# The Sommerfeld coefficient of crystals that contain niobium: picking a crystal that meets a target

Our goal is a crystal with a Sommerfeld coefficient of 9.05 mJ/(K²·mol of atoms), allowing 0.30 mJ/(K²·mol of atoms) either way. There are 9 crystals that contain niobium to choose from, and each calculation, done with PBEsol+DMFT in w2dynamics 1.1.5 on the bands of Quantum ESPRESSO 7.5, covers one of them. A relaxation with PBEsol provided the crystal structures for these calculations. The calculations assume a paramagnet at 600 K.

Here is the maximum instantaneous d-shell moment of each candidate, taken from earlier calculations.

| candidate | structure | max. instantaneous moment of a d shell (μB) |
|---|---|---|
| NbSi2 | Fddd | 1.7 |
| HfNbN2 | P6_3/mmc | 1.6 |
| Zr2HfNbS8 | C222 | 1.7 |
| Hf2Nb4C3 | C2/m | 1.7 |
| Ta3NbFe12 | Im-3m | 1.9 |
| TaNbFe6 | P4/mmm | 1.9 |
| TaNb3Fe12 | Im-3m | 1.9 |
| NbV3C4 | Pm-3m | 1.7 |
| NbVN2 | P3m1 | 1.8 |

Among crystals that contain niobium, a larger maximum instantaneous d-shell moment has mostly gone with a larger Sommerfeld coefficient in earlier results, which tells us where to look.

As a first try we take NbVN2. The calculated Sommerfeld coefficient is 1.87 mJ/(K²·mol of atoms). Since the result is too low, Ta3NbFe12 comes next. Its maximum instantaneous d-shell moment of 1.9 μB is larger. The calculation gives 8.95 mJ/(K²·mol of atoms). That matches the target of 9.05 mJ/(K²·mol of atoms), so the search ends with this crystal.